Target transverse strain of In5SbP4 (I-4m2): determination of the strain along [100] under uniaxial stress

The strain along [100] under uniaxial stress is sought at which In5SbP4 (I-4m2) has a transverse strain of -0.35 % within 0.07 %. Each run is a GFN1-xTB calculation in tblite. The accessible settings are limited to -2, -1, +1 and +2 %.

First run: -1 %, with 0.34 %. The value so far is too high. Since a crystal that is stretched in one direction usually shrinks across it, the next setting is +2 %, which gives -0.68 %. A straight line through the last two runs reaches the target at about +1.0 %. The nearest available setting, +1 %, gives -0.34 %. The target -0.35 % is met within the tolerance, which ends the search after three runs.